## A search among crystals that contain gallium for a prescribed band gap

Among 12 crystals that contain gallium, we seek one with a band gap of 2.54 eV to within 0.10 eV, calculating the band gap with GLLB-SC in GPAW for one candidate at a time. Structural relaxation was carried out beforehand at the r2SCAN level.

The candidates and their known values of the mean atomic mass are given in the following table.

| candidate | mean atomic mass (u) |
|---|---|
| GaAlP2 (I-42d) | 40 |
| Ga5InN6 (Cm) | 46 |
| Ga2TeSe2 (P1) | 85 |
| Al3GaSb4 (P-43m) | 80 |
| Zn2GaIn3O8 (R-3m) | 48 |
| Ga3InAs4 (I-42m) | 78 |
| Al2GaN3 (P-3m1) | 28 |
| YGaP2 (P-4m2) | 55 |
| GaAlAs2 (R3m) | 62 |
| GaAl3As4 (P-43m) | 56 |
| Al2GaInP4 (Pm) | 45 |
| GaP (zinc blende) | 50 |

Previous results for crystals that contain gallium reveal an inverse correlation: those with a higher mean atomic mass mostly exhibit a smaller band gap. This informs the order of evaluation. The first candidate, Zn2GaIn3O8, gives a band gap of 3.25 eV. With the value too high, a higher mean atomic mass is sought, and GaAl3As4 (56 u) is selected. It returns 1.90 eV. Joining the two most recent results with a straight line indicates a mean atomic mass of roughly 52 u. GaP, at 50 u, is the closest remaining choice and returns 2.54 eV. As this matches the target within the tolerance, the crystal sought has been found and the search terminates.